## A search for a wanted band gap among crystals with the zinc-blende structure

There are 11 crystals with the zinc-blende structure to choose from. The aim is a band gap of 3.060 eV, within 0.100 eV. Candidates are calculated one after the other with AM05 in Elk. The geometries come from an earlier relaxation with PBE, a separate method.

The following table gives one known value per candidate, the mean atomic mass.

```
candidate,mean atomic mass (u)
CdTe,120.0
BN,12.4
InP,72.9
TaGe,126.8
FeN,34.9
BeS,20.5
GePb,139.9
BeSe,44.0
BP,20.9
SnC,65.4
AlN,20.5
```

Among crystals with the zinc-blende structure, a higher mean atomic mass mostly goes with a smaller band gap. Earlier results show this. We use it to choose the next candidate. TaGe is the first candidate. It gives a band gap of 0.000 eV. This is below the target. A lower mean atomic mass should help. FeN has a mean atomic mass of 34.9 u, and its result is 0.000 eV. The value is too low. We therefore choose a crystal with a lower mean atomic mass. That crystal is BN, with 12.4 u. It gives 4.300 eV. The value is too high. We therefore choose a crystal with a higher mean atomic mass. That crystal is BP, with 20.9 u. It gives 1.162 eV. The result is too low. The search moves to a lower mean atomic mass. The next candidate is BeS, at 20.5 u. It yields 3.042 eV. The search is complete. BeS reaches 3.042 eV, within the tolerance.